## Finding the strain along [001] under uniaxial stress that gives Rh (fcc) a chosen density

The aim is to find the strain along [001] under uniaxial stress at which Rh (fcc) has a density of 12.69 g/cm³, to within 0.01 g/cm³. Each trial setting is calculated with SCAN using VASP. Runs are available at -3, -2, -1 and 0 % and at no other settings.

We begin at 0 % and obtain 12.58 g/cm³. The value obtained so far is too low. Since stretching a crystal usually lowers its density, the next run uses -1 %, which gives 12.63 g/cm³. Drawing a straight line through the last two points puts the target near -2.2 %. We run the closest available setting, -2 %, and obtain 12.67 g/cm³. The result moved the right way but is still short of the target, so we go on to -3 %, which gives 12.72 g/cm³. We therefore have to stop without a setting that meets the target. The results for -3 % and -2 % bracket the target of 12.69 g/cm³, but both miss the tolerance. -2 % comes closest, giving 12.67 g/cm³. A straight line between the two results crosses the target at about -2.4 %.